### Finding the isotropic strain at which CdF2 (fluorite) reaches a target shortest interatomic distance

In this protocol the isotropic strain is varied until the shortest interatomic distance of CdF2 (fluorite), calculated with PBEsol in the unnamed code, matches 2.356 Å within 0.004 Å. Runs are available at -3, -2.5, -2, -1.5, -0.5, 0, +0.5, +1, +1.5, +2 and +2.5 % and at no other setting.

The first run, at 0 %, gives 2.332 Å. As the current result is too low and stretching the lattice lengthens the bonds, the search continues on the side this indicates, with +1 %. That run gives 2.355 Å. That is close enough to the target, so the search stops at this point, having taken two runs.